## Choosing the biaxial strain in the (10-10) plane that gives SiO2 (P6_3/mmc) a wanted in-plane stress

Here the task is to find which biaxial strain in the (10-10) plane gives SiO2 (P6_3/mmc) an in-plane stress of 2.063 GPa, within 0.400 GPa, and non-SCC DFTB calculations in DFTB+ 25.1 do the work. Keep in mind, though, that runs are possible at -1.6, -0.8, +0.8 and +1.6 % and nowhere in between.

Beginning at -0.8 %, the result is -1.929 GPa. The value so far is too low, and since more stretching needs more tensile stress, the next setting to try is +1.6 %, which gives 3.855 GPa. The linear estimate from the last two runs is about +0.86 %. We take +0.8 %, as close as we can get, which gives 1.931 GPa. That result is within the tolerance, and the search ends.